Tuning the mean nearest-neighbour distance of W2MoSi6 (C222) by share of Si replaced by Ge

At which share of Si replaced by Ge does the mean nearest-neighbour distance of W2MoSi6 (C222) reach 2.575 Å, within 0.005 Å? Calculations with PW91 in VASP 6.6.1 answer this. Values are available at 0, 33.3, 50, 83.3 and 100 %. Other settings have no entries.

The search begins at 100 %, with a result of 2.672 Å. The first run used a setting at one end of the range. Its result was too high. Only settings on one side are left. The next run uses 50 % and gives 2.626 Å. Moving further in the same direction, we run at 33.3 %. This gives 2.589 Å. Still short of the target. We continue in the same direction to 0 %, which gives 2.576 Å. This is within the tolerance. The search ends here.